**Which of the crystals that contain tungsten comes closest to the wanted formation energy**

Which of 11 crystals that contain tungsten has a formation energy of −2.200 eV/atom, within 0.080 eV/atom? To find out, we calculate the formation energy for one candidate after another with PBE in VASP 6.6.1.

The mean atomic mass is already known for every candidate and is listed below.

```
candidate   structure  mean atomic mass (u)
HfW3O8           Immm                    72
Ta2Al9W          Fmmm                    66
TaCr3FeW        P-3m1                    96
TaWPC            P3m1                   102
CrW3P8             Cm                    71
CoWSi            Amm2                    90
Mg2WGeO6           R3                    40
W2MoSi3Ge3         Cm                    85
Ta2W            P-3m1                   182
TiNiRuW          P4mm                    98
TiNi4W           C2/m                    78
```

The choice is guided by a pattern seen in earlier results for crystals that contain tungsten: a higher mean atomic mass mostly comes with a higher formation energy.

The search begins with TiNiRuW, at −0.158 eV/atom. The target lies below this value. The next crystal should have a lower mean atomic mass, and Ta2Al9W, at 66 u, is chosen. Its result is −0.251 eV/atom. Because the result is too high, we choose Mg2WGeO6 next, whose mean atomic mass of 40 u is lower. Its value is −2.145 eV/atom. That matches the target of −2.200 eV/atom closely enough, and this crystal is the one the search was after.